# Which of the crystals that contain titanium has the wanted density: work so far

We are looking for a crystal among 13 crystals that contain titanium whose density is 6.6 g/cm³, to within 0.2 g/cm³. Each candidate is calculated with optB88-vdW in SIESTA, one after the other. The following table lists the mean atomic mass of each candidate, known before the search.

```json
[
  {"candidate": "TiSnS4", "structure": "P-3m1", "mean atomic mass (u)": 49.1},
  {"candidate": "TiIrSi", "structure": "P-62m", "mean atomic mass (u)": 89.4},
  {"candidate": "Ti2AlCu", "structure": "Pmmm", "mean atomic mass (u)": 46.6},
  {"candidate": "TiTaIr2", "structure": "P4/mmm", "mean atomic mass (u)": 153.3},
  {"candidate": "Ti3Si4Ge2", "structure": "C222", "mean atomic mass (u)": 44.6},
  {"candidate": "TiSnSe4", "structure": "Pmn2_1", "mean atomic mass (u)": 80.4},
  {"candidate": "ZrTiSiSnO8", "structure": "P-1", "mean atomic mass (u)": 34.5},
  {"candidate": "TiPd", "structure": "Pmma", "mean atomic mass (u)": 77.1},
  {"candidate": "HfTiO4", "structure": "C2", "mean atomic mass (u)": 48.4},
  {"candidate": "TiCoCu2", "structure": "P4mm", "mean atomic mass (u)": 58.5},
  {"candidate": "TiMoPb2O6", "structure": "Fm-3m", "mean atomic mass (u)": 65.4},
  {"candidate": "TiWO5", "structure": "I4mm", "mean atomic mass (u)": 44.5},
  {"candidate": "TiWSi4", "structure": "F222", "mean atomic mass (u)": 57.3}
]
```

For crystals that contain titanium, previous results suggest that the mean atomic mass and the density tend to rise together: a higher mean atomic mass mostly means a higher density. The search makes use of this.

The search begins with Ti2AlCu, with a density of 5.1 g/cm³. Too low. We therefore moved to a higher mean atomic mass and took TiCoCu2, with 58.5 u. It yields 7.7 g/cm³. The last two results define a straight line that reaches the target at a mean atomic mass of about 53.5 u. Among those left, TiWSi4 is closest (57.3 u), and its result is 6.7 g/cm³. The result lies close enough to 6.6 g/cm³, which makes this crystal the one we wanted. The search ended after three runs.